## Screening crystals of space group P4/mmm by volume per atom

Which of the 14 crystals of space group P4/mmm has a volume per atom of 10.929 Å³, within 0.600 Å³, is found by calculating candidates in turn with revTPSS in VASP 6.6.1. The mean atomic mass is already known for each candidate and is listed below.

```
candidate   mean atomic mass (u)
KLaTi2O6                   36.97
BaAl2SnO6                  40.60
Ge2SeS                     64.07
Ge4Se3S                    69.94
TiAl                       37.42
HfTiC2                     62.59
Sr3Zr2HfO9                 51.19
Pb2SeS                    131.36
TaCrN2                     65.24
CaCdSn2                    97.48
PbSnS2                     97.51
Sn2SeS                     87.11
Al2RhRu                    64.49
ZrTiPb2O6                  64.95
```

Within crystals of space group P4/mmm, earlier results show that candidates with a higher mean atomic mass mostly have a larger volume per atom. The next candidate is chosen accordingly.

1. The search begins with Pb2SeS, which gives 27.983 Å³.
2. Since the value exceeds the target, we move to a lower mean atomic mass and take HfTiC2, whose mean atomic mass is 62.59 u. The result is 11.314 Å³.

This is the crystal that was looked for. The search took two runs.